# Finding a target band gap among crystals that contain fluorine

Target band gap: 7.16 eV, within 0.30 eV. Candidates: 16 crystals that contain fluorine. Calculated one by one, HSE06@PBE, GPAW 26.7.0. Relaxation was done separately, with PBE.

Mean atomic mass is already known for every candidate. Listed below.

| candidate | structure | mean atomic mass (u) |
|---|---|---|
| Cd2PbF6 | I4/mmm | 60.67 |
| KMgF3 | cubic perovskite | 24.08 |
| BaSrZn2N2F2 | P2_1/m | 52.72 |
| ZnF2 | rutile | 34.46 |
| LiYF4 | R-3m | 28.64 |
| BaZnNF | P4/nmm | 58.93 |
| CsNaPb2F6 | R3 | 68.43 |
| NaLiAs2F12 | R-3m | 25.48 |
| LiF | wurtzite | 12.97 |
| MgZnF4 | I4_1/amd | 27.61 |
| BaBrF | P4/nmm | 78.74 |
| SrAgOF | P4/nmm | 57.62 |
| Cs4KF5 | C2/m | 66.57 |
| Li2ZrF6 | P-31m | 24.34 |
| Ca2SbF | R-3m | 55.23 |
| Sr3HfF10 | Pmmm | 45.10 |

We pick using a trend seen before in crystals that contain fluorine. Those with a higher mean atomic mass mostly have a smaller band gap. The trend is not assumed beyond crystals that contain fluorine.

Began with SrAgOF, which gives 1.54 eV. This is below the target, so a crystal with a lower mean atomic mass is next: LiF, with 12.97 u. It gives 9.68 eV. Linear estimate for mean atomic mass: 26.79 u. MgZnF4 is closest among those left, with 27.61 u. Value 6.58 eV. Linear estimate: mean atomic mass near 24.87 u. Nearest remaining candidate is Li2ZrF6, at 24.34 u. Got 9.37 eV. Too high. Next comes NaLiAs2F12, whose mean atomic mass is higher at 25.48 u. Its result is 7.26 eV. The crystal we looked for is found. The search ends.